Finding the share of Ta replaced by W that gives Ta (bcc) a target longitudinal speed of sound

At which share of Ta replaced by W does the longitudinal speed of sound of Ta (bcc) come to 4.1 km/s, within 0.1 km/s? Calculations with PBE in VASP answer the question. For this question, the data set offers runs at 0, 25, 50, 75 and 100 % and nowhere else.

The search begins at 75 %, which gives 4.9 km/s. That is too high, and one run does not show which way to go, so a second run follows at 100 %. It gives 5.2 km/s. The last two runs, joined by a straight line, point to about 8 %. The closest available setting, 0 %, gives 4.1 km/s. With this result inside the tolerance, the search is complete.